Among 15 crystals that contain tungsten, the aim is to find a crystal with a formation energy of -2.115 eV/atom, within 0.090 eV/atom. The calculations use r2SCAN in VASP and treat one candidate at a time.

The candidates are listed below together with their known mean atomic masses.

\begin{tabular}{lrr}
\hline
candidate & structure & mean atomic mass (u) \\
\hline
WSnO5 & Cm & 55 \\
Ta2NbW3C5 & P1 & 97 \\
VW2Si5Ge & I4mm & 70 \\
W5Mo3 & P2 & 151 \\
WMoO6 & Cmmm & 47 \\
TiW3Si8 & Immm & 69 \\
W5Mo3 & R32 & 151 \\
Ba3WSe6 & Fm-3m & 107 \\
Ti2W3Si4 & C2/m & 84 \\
ZrWC2 & P-6m2 & 75 \\
Ti3Al2W3C4 & P-3m1 & 66 \\
HfTi2WO8 & C2/m & 49 \\
TaRuW & Amm2 & 155 \\
W2MoO9 & P4/mmm & 51 \\
WSiC & I4mm & 75 \\
\hline
\end{tabular}

Since earlier results for crystals that contain tungsten show a higher mean atomic mass mostly going with a higher formation energy, the mean atomic mass is used to guide the choice. The search starts with WSiC, which gives a formation energy of 0.532 eV/atom. The result lies above the target. The next candidate therefore has a lower mean atomic mass: WMoO6, at 47 u, which gives -2.142 eV/atom. The crystal therefore meets the condition, and no further candidates need to be checked.